# Screening crystals of three elements for a wanted effective electron mass

Out of 12 crystals of three elements, we want the one with an effective electron mass of 0.7 mₑ within 0.1 mₑ. The effective electron mass comes from r2SCAN calculations in VASP 6.6.1, done candidate by candidate.

For each candidate, the band gap is known from earlier calculations and is given in the following table.

\begin{tabular}{lr}
\hline
candidate & band gap (eV) \\
\hline
CdSiO3 (R32) & 2.36 \\
La4SiO8 (C2/m) & 3.22 \\
Zr3Si3N8 (P31c) & 2.44 \\
BaHfS3 (Pnma) & 1.57 \\
Ca3SiO (Imma) & 0.32 \\
Zr3HfO8 (P-4m2) & 4.67 \\
AlGa4As5 (R3m) & 1.11 \\
MgZn4O5 (I-4m2) & 1.54 \\
AlIn5As6 (Cm) & 0.40 \\
Ba2NF (P-3m1) & 1.83 \\
SiGeO4 (C222\_1) & 5.12 \\
CsGaCl3 (Fm-3m) & 2.03 \\
\hline
\end{tabular}

A useful guide for crystals of three elements: in earlier results, a larger band gap mostly came with a larger effective electron mass. We choose candidates with this in mind.

Our first calculation is for Zr3HfO8: 0.9 mₑ.

To bring the value down we choose a smaller band gap: La4SiO8 has 3.22 eV and gives 0.6 mₑ.

The result lies within the tolerance, so this crystal is the one we wanted.